## Density of Ni3Se4 (C2/m) as a function of biaxial strain in the (010) plane

The workflow varies the biaxial strain in the (010) plane for Ni3Se4 (C2/m). It stops when the calculated density is within 0.020 g/cm³ of 6.710 g/cm³. All runs use PBE in VASP 6.6.1. Calculations are restricted to the settings 0, +1.5, +3 and +4.5 %.

The search starts at 0 %. The result is 6.923 g/cm³. The current value is too high. It is known that stretching a crystal usually lowers its density. The search therefore moves to +1.5 %, which gives 6.809 g/cm³. Fitting a straight line to the last two runs gives an estimate of +2.8 %. The run is made at +3 %, the nearest available setting. The result is 6.698 g/cm³. This value lies within the tolerance. The search is complete after three runs.